The aim is to find the shear strain between [001] and [100] at which TiPd (Pmma) has a mean nearest-neighbour distance of 2.7044 Å (tolerance 0.0010 Å). Calculations were run with HSE06 in the unnamed code. The available settings are limited to 0, +1.12, +2.25 and +3.38 %.

Run 1 is at 0 % and gives 2.7173 Å.

The first run used a setting at one end of the available range, and its value was too high. Only settings on one side therefore remain, and the next is +2.25 %, which gives 2.7041 Å. That lies close enough to 2.7044 Å, and the search stops after two runs.